### A search through crystals that contain lithium for a given density

Which of 10 crystals that contain lithium has a density of 4.189 g/cm³, within 0.100 g/cm³? We calculate the density for one candidate at a time. Each run uses optB88-vdW in CP2K.

The mean atomic mass is already known for each candidate. The table lists it.

| candidate | structure | mean atomic mass (u) |
|---|---|---|
| LiYI2F2 | R3m | 65 |
| LiCl | I4/mmm | 21 |
| LiZnAs | half-Heusler | 49 |
| KLiSn4I10 | I422 | 112 |
| Li3AgF4 | Pm-3m | 26 |
| LiH | rock salt | 4 |
| LiCuCl2 | P4/mmm | 35 |
| LiIn | R-3m | 61 |
| Cs3LiF4 | Pm-3m | 60 |
| CsLiF2 | P4/mmm | 44 |

For crystals that contain lithium, earlier results link two properties. A higher mean atomic mass mostly comes with a higher density. We pick candidates with this in mind. The first candidate is LiCl. Its density comes out as 1.767 g/cm³. The result is below the target. The next candidate should have a higher mean atomic mass. We take LiYI2F2, whose mean atomic mass is 65 u. It gives 4.135 g/cm³. This crystal meets the tolerance. The search ends after two runs.